### Finding the pressure that gives NiSi2 (fluorite) the wanted volume per atom

We look for the pressure that brings the volume per atom of NiSi2 (fluorite) to 12.6 Å³, to within 0.1 Å³, calculating with r2SCAN in the unnamed plane-wave code. The settings available for the runs were 0, 5, 10, 15 and 20 GPa, and no others.

Our first run is at 20 GPa, and it comes out at 11.8 Å³. The value so far is too low. Since pressure lowers the volume per atom, the next setting should lie on the side that corrects this, so we try 10 GPa, which gives 12.3 Å³. A straight line through the last two runs reaches the target at about 4.0 GPa. The nearest available setting is 5 GPa, which gives 12.6 Å³. With this result inside the tolerance, we can stop the search.